At which strain along [001] under uniaxial stress does the density of W3Si5Ge (Fmm2) reach 10.435 g/cm³, within 0.010 g/cm³? Calculations with r2SCAN in VASP answer this. Runs are possible only at the following settings: -3, -2, -1 and 0 %.

Starting at 0 % gives 10.297 g/cm³.

So far the result is too low, and because stretching a crystal usually lowers its density, the search moves to −2 %: 10.433 g/cm³.

The result is within the tolerance, and the search stops.